The aim of this part was to find the biaxial strain in the (0001) plane at which the volume per atom of Ti (hcp) reached 17.11 Å³, within 0.03 Å³. To answer this, calculations were run with WC in SIESTA 5.4.2. Because runs were possible at -1.6, -0.8, 0, +0.8 and +1.6 % only, the search was restricted to this set of settings.

The search began at −0.8 %, with a result of 16.66 Å³. At this point the value was too low. From physics, stretching a crystal usually gives it more volume. Following this, 0 % was run next and gave 16.81 Å³. A linear estimate based on the last two runs gave about +1.60 %. The run at the nearest available setting, +1.6 %, gave 17.13 Å³. As this was close enough to 17.11 Å³, the search was finished.

All the runs described above are listed in the table below, in the order in which they were carried out.

```
strain (%),volume per atom (Å³)
-0.8,16.66
0,16.81
1.6,17.13
```